To establish the thickness of a film with (110) faces that gives BaS (rock salt) an ionisation energy of 3.808 eV, within 0.010 eV, a series of PBEsol calculations is run in VASP 6.6.1. Calculations are available only at 6.7, 11.2, 15.7 and 20.2 Å.

A first calculation at 11.2 Å yields 3.718 eV. The value is too low, and one run alone does not indicate the direction of change. A second run at 6.7 Å is therefore made, giving 3.475 eV. The previous step proved to be in the wrong direction. The next run is placed on the other side, at 15.7 Å, and returns 3.808 eV. With this result inside the tolerance, the search is complete after three runs.